**Which strain along [001] under uniaxial stress brings the volume per atom of Pt2WMo (Pm) to its target value**

We have been determining, by calculation with PBEsol in VASP, which strain along [001] under uniaxial stress gives Pt2WMo (Pm) a volume per atom of 15.24 Å³ to within 0.01 Å³. Our runs are restricted to 0, +1.5, +3 and +4.5 %, which means any answer must come from among these points.

We began at 0 % and obtained 15.07 Å³. Since stretching a crystal usually gives it more volume, and the value found so far was too low, the search shifted to +1.5 %, where the result was 15.16 Å³. Following a straight line through the previous two results, we expected to meet the target at about +2.8 %. The closest available setting, +3 %, gave 15.24 Å³. That is close enough to the target of 15.24 Å³, and no further runs were needed.